There are 9 films with (010) faces. We need one with an ionisation energy of 7.74 eV within 0.10 eV. Each candidate is run separately with HSEsol in VASP. Geometry relaxation was done with a different method, HSE06, before these calculations. The table lists the band gap for each candidate, from earlier calculations.

| candidate | crystal structure | film | band gap (eV) |
|---|---|---|---|
| CaAl2O4(010) | P2_1/m | 9.4 Å | 5.407 |
| Al4Sb2AsP(010) | Cm | 8.3 Å | 1.526 |
| Sr2MgSb2(010) | Cmc2_1 | 8.8 Å | 1.327 |
| Mg6Se5S(010) | C2/m | 5.7 Å | 0.969 |
| InAlN2(010) | Pna2_1 | 10.0 Å | 2.410 |
| Al4GaAsP4(010) | Cm | 5.8 Å | 1.041 |
| Ga2O3(010) | Pbcn | 7.5 Å | 2.587 |
| NbAlO4(010) | P2_12_12 | 9.9 Å | 3.905 |
| KTlO(010) | C2/m | 7.2 Å | 2.055 |

The choice follows a trend seen in earlier results. For films with (010) faces, those with a larger band gap mostly have a higher ionisation energy. The first run is on Al4Sb2AsP(010). It gives 5.63 eV. Below target. Next candidate: NbAlO4(010), whose band gap is larger at 3.905 eV. Result: 7.69 eV. This crystal fits the target 7.74 eV. The search ends here, after two runs.